**A screen of crystals that contain aluminium by bulk modulus**

We looked among 11 crystals that contain aluminium for one whose bulk modulus came to 95.3 GPa, within 6.0 GPa, calculating one candidate after another with PET-MAD-S 1.6+D3(BJ) in UPET. Earlier calculations had already given the volume per atom of each candidate, as listed below.

```
candidate             volume per atom (Å³)
Al7GaP8 (R3m)                         20.2
YAl6GaIn4N12 (P1)                     12.5
Al3Ga3Sb3As2P (P31m)                  25.0
Al5SbAs3P (R3m)                       23.3
Al4GaSb5 (R3m)                        29.0
AlIn3SbAsP2 (Pmm2)                    26.5
YSc4Al4GaN10 (C2)                     10.1
AlIn2AsP2 (Cm)                        24.4
Al2SeS (P6_3mc)                       23.3
Al5GaN6 (P31m)                        10.5
Al6Sb3AsP2 (Cm)                       24.9
```

Earlier results for crystals that contain aluminium showed that those with a larger volume per atom mostly had a lower bulk modulus, and this guided the choice.

The search began with Al4GaSb5, which gave 52.2 GPa.

Since the value was below the target, Al6Sb3AsP2 was tried next, with a smaller volume per atom of 24.9 Å³. The result was 63.0 GPa.

A straight line through the last two results put the target at a volume per atom of about 12.6 Å³. Of the remaining candidates, YAl6GaIn4N12 came nearest, with 12.5 Å³, and it gave 174.9 GPa.

A linear estimate from the last two results pointed to a volume per atom of roughly 21.3 Å³. The closest candidate left was Al7GaP8 (20.2 Å³), which gave 82.5 GPa.

That was where the search stopped. Both the earlier results and the guiding rule pointed to a volume per atom between 12.5 Å³ and 20.2 Å³, but none of the remaining candidates sat in that window. Al7GaP8 had come closest, at 82.5 GPa.